Of 12 crystals of three elements, the aim was to identify one with a minimum direct gap of 2.8 eV, to within 0.2 eV. The minimum direct gap was obtained with PBE in VASP 6.6.1, candidate by candidate.

The search made use of the mean atomic mass, known for every candidate, as listed in the following table.

<table>
<tr><th>candidate</th><th>structure</th><th>mean atomic mass (u)</th></tr>
<tr><td>LuBiO3</td><td>P3m1</td><td>86</td></tr>
<tr><td>ZrTiO4</td><td>P2_12_12</td><td>34</td></tr>
<tr><td>Ga3AlN4</td><td>R-3m</td><td>37</td></tr>
<tr><td>KLiBr2</td><td>P4/mmm</td><td>51</td></tr>
<tr><td>HfSnO4</td><td>R-3m</td><td>60</td></tr>
<tr><td>Rb2PtF6</td><td>P-3m1</td><td>53</td></tr>
<tr><td>CaZnF4</td><td>I4_1/a</td><td>30</td></tr>
<tr><td>CaMgF4</td><td>Pmn2_1</td><td>23</td></tr>
<tr><td>CdPbSe2</td><td>Pmn2_1</td><td>119</td></tr>
<tr><td>Pb5Te4Se</td><td>I4/mmm</td><td>163</td></tr>
<tr><td>Mg3CdO4</td><td>P3m1</td><td>31</td></tr>
<tr><td>AlGa3P4</td><td>P3m1</td><td>45</td></tr>
</table>

Among crystals of three elements, earlier results had shown that a higher mean atomic mass was mostly accompanied by a smaller minimum direct gap. I used this to choose the next candidate.

The calculation for Pb5Te4Se, the first candidate, gave 0.6 eV.

The result was too low. A candidate with a lower mean atomic mass was therefore chosen, CdPbSe2 at 119 u, and it gave 1.3 eV.

From the last two results, a straight line suggested a mean atomic mass of about 25 u. Among those left, CaMgF4 was nearest at 23 u, and its result was 6.3 eV.

A straight line through the last two results gave about 90 u for the mean atomic mass at the target. The candidate left closest to this was LuBiO3, at 86 u, and it gave 2.0 eV.

A straight line through the last two results placed the target at a mean atomic mass of about 74 u. Of the remaining candidates, HfSnO4 came nearest, with 60 u, and gave 2.8 eV.

After five runs, HfSnO4 was found to meet the target with 2.8 eV.